For Ta2C (CdI2 type), the biaxial strain in the (0001) plane is to be found at which the volume per atom equals 13.85 Å³ within 0.04 Å³. Runs are made with PBEsol in VASP. Calculations are available only at the settings -2, -1, 0, +1 and +2 %.

At 0 %, a value of 13.63 Å³ is obtained.

So far the value is too low. It is known that stretching a crystal usually gives it more volume, and the search is therefore moved to +1 %, where 13.83 Å³ results.

The result agrees with the target, 13.85 Å³, to within the tolerance. The search is therefore stopped.